Problem: at which pressure does the volume per atom of YB6 (Pm-3m) reach 9.556 Å³, to within 0.020 Å³? We answer this with AM05 calculations in VASP. Keep in mind that calculations are available only at 0, 2.5, 5, 7.5 and 10 GPa, so the answer has to be one of these settings.

The calculation at 7.5 GPa comes out at 9.307 Å³. So far the result is too low. Recall that pressure lowers the volume per atom. Following that, we try 5 GPa next and obtain 9.425 Å³. Fitting a straight line to the last two results suggests 2.2 GPa. Rounding to the nearest available setting, we run 2.5 GPa and get 9.550 Å³. This meets the target of 9.556 Å³ within the tolerance, so no further runs are needed.